## On the biaxial strain in the (0001) plane needed for a given volume per atom in AlGaSbAs (P3m1)

Calculations with optB88-vdW in CP2K are used to find at which biaxial strain in the (0001) plane the volume per atom of AlGaSbAs (P3m1) comes to 27.328 Å³, within 0.090 Å³. Runs could be performed at -2, -1, 0, +1 and +2 % and at no other settings.

The first run, at -1 %, gives 26.479 Å³. The value so far was too low. Since stretching a crystal usually gives it more volume, the next run moved to +1 %, which gave 27.352 Å³. That result is within the tolerance, and no further runs were needed. Interpolating between the runs places the exact value of 27.328 Å³ at about +0.95 %.